The target is an effective electron mass of 0.460 mₑ, within 0.010 mₑ, and the candidates are 13 crystals that contain niobium. Calculations with PBEsol in ABINIT 10.8.3 are run for one candidate after another.

The following table gives the band gap of the candidates, as obtained in earlier calculations.

| candidate | structure | band gap (eV) |
|---|---|---|
| K2TaNbO6 | Fm-3m | 1.810 |
| K3TaNb2O9 | P4mm | 1.540 |
| NbBiO4 | Cmmm | 1.376 |
| BaNaZrNbO6 | F-43m | 2.333 |
| Cs2TaNbO6 | Fm-3m | 1.549 |
| LuNbSi2O8 | I-4m2 | 2.866 |
| K2TaNbO6 | Amm2 | 1.988 |
| Cs2TaNbO6 | P4/mmm | 1.337 |
| BaNaNbSnO6 | F-43m | 3.295 |
| NbInO4 | Cmmm | 2.039 |
| NbSbO4 | Cmmm | 0.362 |
| Ba2NbBiO6 | I4/m | 2.221 |
| TaNb3Ru4Sb4 | P-43m | 0.304 |

Among crystals that contain niobium, a larger band gap has mostly gone with a larger effective electron mass in earlier results. This trend guides the choice of candidates. The first calculation is for NbInO4. Its effective electron mass comes out as 0.627 mₑ. Since the value is too high, a candidate with a smaller band gap is chosen next. This is Cs2TaNbO6 (Fm-3m), whose band gap is 1.549 eV, and its result is 0.397 mₑ. By a straight line through the two latest results, the target lies near a band gap of 1.683 eV. So next is K2TaNbO6 (Fm-3m), at 1.810 eV: 0.388 mₑ. With K2TaNbO6 (Fm-3m), the result moved away from the target instead of toward it. The band gap is a useful guide but not a complete one, and the search continues. To bring the value up, the next candidate should have a larger band gap. The choice is K2TaNbO6 (Amm2), at 1.988 eV, which gives 0.455 mₑ. This crystal is the one that was looked for, so the search ends here.